**The ionisation energy across films that contain cadmium and the search for a target value**

Among 9 films that contain cadmium, we look for an ionisation energy of 5.830 eV, within 0.030 eV, and run revTPSS in VASP on one candidate at a time. The structures come from a prior relaxation with r2SCAN. Previous calculations supply the band gap for each candidate, listed here.

```
candidate          crystal structure    film  band gap (eV)
CdSe(11-20)                 wurtzite   8.6 Å          1.749
CdHgS2(110)                   Pmn2_1  14.6 Å          1.025
CdF2(111)                   fluorite   6.2 Å          3.507
Cd3Se2S(010)                  Cmc2_1  11.0 Å          1.425
HgCdTe2(11-20)                   R3m   9.4 Å          1.100
MgCd2Te2Se(11-20)               P3m1   8.9 Å          1.955
Cd2SeS(100)                   Pmn2_1   6.4 Å          1.797
CdGeAs2(110)                   I-42d   6.3 Å          0.517
CsCdBr3(10-10)              P6_3/mmc  19.8 Å          3.318
```

The choice follows a trend in earlier results for films that contain cadmium: a larger band gap usually comes with a higher ionisation energy.

For CdHgS2(110), the first candidate, we obtain an ionisation energy of 5.729 eV.

Too low. The next candidate, Cd3Se2S(010), has a larger band gap (1.425 eV) and yields 5.804 eV.

This crystal meets 5.830 eV, and the search concludes.